At what strain along [0001] under uniaxial stress is the Fermi velocity of Ti (P6/mmm) equal to 2.42 ×10⁵ m/s, within 0.01 ×10⁵ m/s? We answer with PBEsol runs in the unnamed plane-wave code. Runs are possible only at -1.5, -0.75, 0, +0.75 and +1.5 %.

The first run, at 0 %, gives 2.33 ×10⁵ m/s. One run below the target fixes no direction, so a second is made at +0.75 %, giving 2.38 ×10⁵ m/s. By a straight line through the last two runs, the target lies at about +1.35 %. Running +1.5 %, the closest available, yields 2.42 ×10⁵ m/s. The result meets the target 2.42 ×10⁵ m/s within the tolerance, so no further run is needed.